Here 11 crystals of space group Pm-3m that contain nitrogen are searched for a shear modulus of 148 GPa, within 6 GPa. PBE runs in VASP take them one after another. Earlier calculations give the formation energy of each candidate:

| candidate | formation energy (eV/atom) |
|---|---|
| GaCd3N | 0.50 |
| V3InN4 | −0.35 |
| TcN | −0.07 |
| Ti3TlN | −0.76 |
| Nb4C3N | −0.73 |
| YGa3N4 | −0.21 |
| Ti4CN3 | −1.55 |
| ScGa3N4 | −0.40 |
| Sc3InN4 | −1.31 |
| ScAl3N4 | −1.24 |
| Ti3GaN4 | −1.19 |

Among crystals of space group Pm-3m that contain nitrogen, those with a higher formation energy mostly have a lower shear modulus, according to earlier results. The choice follows that.

Nb4C3N comes first, with a shear modulus of 196 GPa. Above target, so YGa3N4 is chosen for its higher formation energy of −0.21 eV/atom. It yields 100 GPa. Joining the last two results by a straight line points to a formation energy of roughly −0.47 eV/atom. ScGa3N4 lies nearest with −0.40 eV/atom and yields 130 GPa. In total, three runs were made. Following the rule that guided the search, the results point to a formation energy between −0.73 eV/atom and −0.40 eV/atom. No untried candidate has a formation energy there. The closest one was ScGa3N4, at 130 GPa. This ends the search without a match.